# Searching among crystals that contain lead for a wanted mean nearest-neighbour distance

Which of 10 crystals that contain lead has a mean nearest-neighbour distance of 2.2053 Å, within 0.0300 Å? To find out, the mean nearest-neighbour distance is calculated for one candidate at a time with r2SCAN in VASP 6.6.1. For each candidate, the mean atomic mass is known in advance, as shown in the following table.

| candidate | mean atomic mass (u) |
|---|---|
| Mo2Pb3O7 (I4/mmm) | 77.1 |
| ZrSnPb2O6 (Fm-3m) | 72.0 |
| CdPbAsP (P-4) | 106.4 |
| Ag2GePbS4 (Ama2) | 78.0 |
| Pb4IBr7 (Cm) | 126.3 |
| Pb8Se5S3 (Pm) | 134.3 |
| Sr2NbPbO6 (Fm-3m) | 57.1 |
| ZnBePbSe3 (P3m1) | 86.4 |
| Na6PbO5 (I4mm) | 35.4 |
| MgPb3 (Cu3Au type) | 161.5 |

The choice of candidates is guided by what earlier results show for crystals that contain lead, namely that those with a higher mean atomic mass mostly have a larger mean nearest-neighbour distance.

1. Our first calculation is for Pb4IBr7, and it returns a mean nearest-neighbour distance of 3.0520 Å.
2. That result is too high, so a crystal with a lower mean atomic mass comes next: Sr2NbPbO6, whose mean atomic mass is 57.1 u. It gives 2.2022 Å.

This crystal is therefore the one the search was looking for.